### Target minimum direct gap of HfSnO4 (P-42_1m): scan over strain along [110] under uniaxial stress

We searched for the strain along [110] under uniaxial stress that brought the minimum direct gap of HfSnO4 (P-42_1m) to 3.28 eV, within 0.01 eV, using r2SCAN calculations in VASP 6.6.1. Only the settings -3, -1.5, 0, +1.5 and +3 % were accessible to the calculations.

Starting at 0 %, the calculation returned 3.35 eV. Because the value was too high and one run could not tell the direction, the next run was placed at +3 %. It gave 3.18 eV.

From the last two runs, a linear estimate placed the target near +1.2 %. We used the closest available setting, +1.5 %, and obtained 3.27 eV. With this result inside the tolerance, the search was complete after three runs.